The question addressed here is what pressure gives BN (wurtzite) a minimum direct gap of 9.959 eV, within 0.020 eV. It is answered by a sequence of GFN1-xTB calculations in tblite. Calculations are available only at the following settings: 0, 4, 8 and 16 GPa.

At 0 GPa, the initial calculation yields 9.659 eV. At the extreme setting used first, the value was too low. This leaves only the settings on one side to be tried. The run at 4 GPa gives 9.738 eV. The straight line defined by the last two runs meets the target at approximately 15.2 GPa. The next run is therefore made at 16 GPa, the nearest available setting, giving 9.964 eV. The target is thus met at 16 GPa, with a value of 9.964 eV. The search took three runs.